We want to find the biaxial strain in the (001) plane at which Ti5VO10 (Amm2) has a volume per atom of 12.11 Å³, within 0.01 Å³. To find it, we use calculations with CHGNet 0.3.0, carried out in the chgnet package. Calculations are available only at the following settings: 0, +1, +2 and +3 %.

We start at 0 % and obtain 11.88 Å³. The value so far is too low. Since stretching a crystal usually gives it more volume, the next setting should lie on the side this indicates, so we try +1 %. It gives 11.94 Å³. From a straight line through the two most recent results, the target lies at about +3.8 %. So the next run is at +3 %, the nearest available setting. It gives 12.11 Å³. This is within the tolerance of the target, so the search ends here.